Question: at which pressure does the density of AuBiCl4 (Cmmm) reach 5.793 g/cm³, within 0.040 g/cm³? I answer it with revPBE+D3(BJ) calculations in CP2K 2026.2. The settings available to me are 0, 1.5, 3 and 6 GPa, and no others.

First run at 1.5 GPa: 5.595 g/cm³. Pressure raises the density. With the current value too low, that points me to 6 GPa, and the run there gives 6.060 g/cm³. A straight line through the last two runs reaches the target at about 3.4 GPa. The nearest available setting is 3 GPa, which gives 5.775 g/cm³. That is within the tolerance, so I stop here after three runs.